# Which volume per atom brings Se (Pm-3m) to the target pressure?

Here we search for the volume per atom at which the pressure of Se (Pm-3m) equals -0.2 GPa to within 0.5 GPa, using BLYP in VASP 6.6.1. The workflow supports runs at 21.655, 22.639, 23.624 and 24.608 Å³ and at no other settings.

To begin with, we calculate at 23.624 Å³ and get 2.8 GPa. So far the result is too high. We know that a smaller volume means a higher pressure, and that points the search toward 24.608 Å³. The run with 24.608 Å³ gave 0.1 GPa. With that, the result is within the tolerance and the search is done.